### Finding the biaxial strain in its plane that gives WTeS (single layer) a wanted minimum direct gap

For WTeS (single layer) I look for the biaxial strain in its plane that brings the minimum direct gap to 2.83 eV within 0.02 eV. The runs are PBE0@PBE calculations done in GPAW. The structures used here had been relaxed beforehand with PBE, not with the method of the calculations themselves. Calculations can be done at -1, -0.5, 0, +0.5 and +1 % and at no other settings.

A first calculation at 0 % yields 2.66 eV.

That is too low, and one run does not show which way to go, so I make a second run at +1 %. It gives 2.51 eV.

Drawing a straight line through the two latest results, I expect the target at roughly -1.13 %. The nearest setting I can use is -1 %. It gives 2.82 eV.

This result lies close enough to 2.83 eV, and the search ends after three runs.

The table below gathers every run from this entry, in the order I carried them out.

| strain (%) | minimum direct gap (eV) |
|---|---|
| 0 | 2.66 |
| 1 | 2.51 |
| -1 | 2.82 |